Calculations with MACE-MPA-0 in MACE 0.3.16 were used to find at which biaxial strain in the (110) plane the density of NiO (rock salt) came to 6.402 g/cm³, within 0.010 g/cm³. Runs were possible only at -1.6, -0.8, 0, +0.8 and +1.6 %.

The first calculation was done at 0 % and gave 6.466 g/cm³.

At this point the result was too high. It is known that stretching a crystal usually lowers its density, so the search moved to +1.6 %. This gave 6.333 g/cm³.

The straight line through the two latest points met the target at about +0.77 %. At +0.8 %, the nearest available setting, the result was 6.399 g/cm³.

That value was close enough to 6.402 g/cm³, and the search stopped there, having taken three runs.